## The maximum zone-centre vibration frequency of Si (diamond) as a function of share of Si replaced by Sn: locating the target

This part of the work searches over share of Si replaced by Sn for Si (diamond) until its maximum zone-centre vibration frequency matches 312.68 cm⁻¹ to within 5.00 cm⁻¹, using PBE calculations in VASP. For now, the set of settings we can run is limited to 0, 37.5, 62.5, 75 and 100 %.

At 0 %, the starting point, the result is 502.34 cm⁻¹. A value that is too high from the very end of the range narrows things down to one side. Our next run therefore used 37.5 %, and it returned 410.93 cm⁻¹. From the last two points, a straight line hits the target at roughly 78 %. The closest setting on offer is 75 %, with a result of 301.73 cm⁻¹. With the target somewhere between the runs at 37.5 % and 75 %, we picked 62.5 %, which lies between them. It comes out at 314.90 cm⁻¹. This meets the target of 312.68 cm⁻¹ within the tolerance, and the search is finished. For exactly 312.68 cm⁻¹, interpolation between the runs gives a setting of about 64.6 %.